We look for the biaxial strain in the (0001) plane at which TaS2 (R3m) has a density of states near the Fermi level of 0.712 states/eV per atom (to within 0.005 states/eV per atom), using MS-PBEl in VASP 6.6.1. The crystal structures were relaxed beforehand with r2SCAN+D3(BJ). Runs can be performed at -2, -1, 0, +1 and +2 %, but not at any intermediate setting.

We start at 0 %, which gives 0.746 states/eV per atom. Too high so far. To see which way to move, we add a run at +2 %, giving 0.804 states/eV per atom. A linear estimate from the last two results points to about -1.2 %, so we run at -1 % and obtain 0.725 states/eV per atom. The trend is right but the step was too short, so we run at -2 % and get 0.709 states/eV per atom. This matches the target of 0.712 states/eV per atom within the tolerance, so the search ends.